# Setting the minimum direct gap of ZrHf2TiO8 (P-4m2) through the biaxial strain in the (001) plane

The minimum direct gap of ZrHf2TiO8 (P-4m2) should reach 2.441 eV, within 0.006 eV. The biaxial strain in the (001) plane needed for this is found from PBE calculations in CP2K 2026.2. All structures come from an earlier relaxation with LDA. Calculations are available only at the following settings: 0, +0.8, +1.6 and +2.4 %.

The search begins at 0 %, with a result of 2.535 eV.

A value that is too high at an extreme setting leaves one direction open. The search moves to +1.6 %, which gives 2.454 eV.

Moving further in the same direction, the run at +2.4 % gives 2.423 eV.

Between the adjacent settings +1.6 % and +2.4 % the result passes through 2.441 eV, but neither setting gives a value within the tolerance. The best available choice is +1.6 %, at 2.454 eV. The target would be reached at about +1.94 % on a straight line between the two results.